Question: which of 11 crystals that contain rhenium has a density of states near the Fermi level of 0.32 states/eV per atom, within 0.03 states/eV per atom? The density of states near the Fermi level is calculated one candidate at a time with LDA (VWN) in FLEUR MaX-R8.1. Before the calculations, each structure was relaxed using PBEsol.

Candidates with their known mean atomic mass:

| candidate | mean atomic mass (u) |
|---|---|
| CrReS4 (P2/m) | 61.07 |
| Y2AlRe2Sb (Amm2) | 116.50 |
| ReWO6 (P4/mmm) | 58.26 |
| NiReBi (half-Heusler) | 151.29 |
| Ca2TiReO6 (Fm-3m) | 41.02 |
| Ta2Re3 (R-3m) | 184.11 |
| ZnReS4 (P2/m) | 63.31 |
| Nb2VRe (P2/m) | 105.74 |
| MnReS4 (P2/m) | 61.56 |
| RuRe (R-3m) | 143.64 |
| Re3Ge (Pm-3n) | 157.81 |

Among crystals that contain rhenium, a higher mean atomic mass has mostly gone with a higher density of states near the Fermi level in earlier results. The search uses this to pick candidates. Nb2VRe is calculated first and gives 0.74 states/eV per atom. Above target. Next is MnReS4, with a lower mean atomic mass of 61.56 u: 0.38 states/eV per atom. Linear estimate: target near mean atomic mass 54.20 u. ReWO6, at 58.26 u, is closest among those left and gives 0.16 states/eV per atom. Too low, so a crystal with a higher mean atomic mass is next: CrReS4 (mean atomic mass 61.07 u). It gives 0.37 states/eV per atom. After four runs, no crystal was found. The search rule and the results point to a mean atomic mass from 58.26 u to 61.07 u. No remaining candidate lies in that window. Closest so far: CrReS4, with 0.37 states/eV per atom.